The question addressed here is at which share of Si replaced by Sn the bulk modulus of SiGe (wurtzite) reaches 77.5 GPa, within 1.0 GPa, and it is answered by PET-OMAD-S calculations in UPET 0.3.1. Calculations are available only at 0, 33.3, 50, 83.3 and 100 %, so the answer can be given only in terms of these settings.

The search begins at 100 %, where the calculation yields 48.3 GPa. With the first run at one end of the range producing a value that was too low, only settings lying on one side were left to examine. Of these, 50 % came next, and the result was 60.5 GPa.

Since the step moved towards the target but did not reach it, the next run goes further in the same direction, to 33.3 %, and returns 65.9 GPa. The last step went in the right direction but not far enough, so the next run is made further on, at 0 %, giving 77.0 GPa. With this value inside the tolerance, the search is complete, having taken four runs in total.